Which of 12 crystals that contain silicon has a minimum direct gap of 5.701 eV, within 0.200 eV? We calculate the minimum direct gap for one candidate at a time, with WC in Quantum ESPRESSO 7.5. Before these calculations, the structures had been relaxed with a different method, PBE.

For guidance we use the mean atomic mass, which is known for all candidates:

| candidate | structure | mean atomic mass (u) |
|---|---|---|
| RuSi | P2_13 | 64.6 |
| MgSiN2 | Pna2_1 | 20.1 |
| ZrSi4GeN8 | R3m | 27.7 |
| SiO2 | P6_222 | 20.0 |
| SiO2 | P6_322 | 20.0 |
| ZrSi5N8 | I-4 | 24.6 |
| SiGeSn2O8 | Cmm2 | 38.8 |
| HfSi2SnO8 | I-4m2 | 40.1 |
| ZrSi3O8 | C222 | 25.3 |
| Si2GeSnO8 | C2 | 31.3 |
| SiGe | wurtzite | 50.4 |
| HfSi2SnO8 | C2 | 40.1 |

Among crystals that contain silicon, a higher mean atomic mass mostly goes with a smaller minimum direct gap, according to earlier results. This helps us choose. The first candidate is SiGeSn2O8, with a minimum direct gap of 1.057 eV. Too low. We pick a crystal with a lower mean atomic mass, SiO2 (P6_322) (20.0 u), and get 5.595 eV. This crystal meets the target within the tolerance, and the search ends after two runs.